**Finding the strain along [0001] under uniaxial stress for a target longitudinal speed of sound in GaInN2 (R-3m)**

The question is at which strain along [0001] under uniaxial stress the longitudinal speed of sound of GaInN2 (R-3m) reaches 6.31 km/s, within 0.01 km/s. Calculations with PBEsol in Quantum ESPRESSO 7.5 answer it. Runs can be carried out at 0, +1, +2 and +3 % and at no other settings.

The first setting tried is 0 %. The calculation gives 6.38 km/s. With the starting setting at the edge of what is available and its result above the target, the search can only proceed in one direction. It moves to +2 %, where the calculation returns 6.23 km/s. Drawing a straight line through the last two results gives about +0.9 % for the target. The nearest setting available is +1 %. It yields 6.31 km/s. This value is close enough to 6.31 km/s. The search ends after three runs.

The table below gives each run in turn. The sequence matches the order of the work.

```
strain (%)	longitudinal speed of sound (km/s)
0	6.38
2	6.23
1	6.31
```